The question is at which pressure the mean nearest-neighbour distance of KTi2BiO6 (Fm-3m) reaches 2.120 Å, within 0.002 Å. We answer it with PBE calculations in Quantum ESPRESSO. Only 0, 2, 4, 6 and 8 GPa are possible settings for a run here.

We start at 0 GPa and get 2.123 Å. The value so far is too high. Since pressure usually brings the atoms closer together, the next setting to try is 4 GPa, and it gives 2.108 Å. The runs at 0 GPa and 4 GPa enclose the target. A run at 2 GPa, between them, gives 2.115 Å. 0 GPa and 2 GPa are neighbouring settings, and the target of 2.120 Å lies between their results. Neither result is within the tolerance, though. The closer one is 0 GPa, at 2.123 Å. A straight line between the two results reaches 2.120 Å at about 0.8 GPa.